**Which pressure gives W3N4 (Pm-3m) the shortest interatomic distance I wanted**

The question is at which pressure the shortest interatomic distance of W3N4 (Pm-3m) reaches 2.076 Å, within 0.001 Å. I answered it with PBEsol calculations in the unnamed plane-wave code. My runs are limited to -2, -1, 0, 0.3, 0.7, 1.5, 3, 5, 7.5 and 10 GPa, with nothing in between.

My first run was at 0 GPa, which gives 2.090 Å.

The result so far is too high, and pressure usually brings the atoms closer together. That points to 1.5 GPa, and the run there gave 2.087 Å.

A straight line through the last two runs reaches the target at about 7.00 GPa. The nearest setting I can use is 7.5 GPa, which gives 2.076 Å.

This is close enough to 2.076 Å, so no further runs were needed.